**Finding the strain along [010] under uniaxial stress that gives Nb2PtIrMo4 (Pm) a chosen density**

We look for the strain along [010] under uniaxial stress that brings the density of Nb2PtIrMo4 (Pm) to 12.834 g/cm³, within 0.010 g/cm³, using LDA calculations in VASP 6.6.1. The accessible settings are limited to -1.6, -0.8, 0, +0.8 and +1.6 %.

First run: +0.8 %, giving 12.776 g/cm³.

So far the value is too low, and stretching a crystal usually lowers its density. Hence the next run uses -0.8 %. Result: 12.878 g/cm³.

A straight line through the last two runs reaches the target at about -0.11 %. The nearest available setting is 0 %, which gives 12.827 g/cm³.

This lies within the tolerance of the target, so no further run is needed. Total: three runs.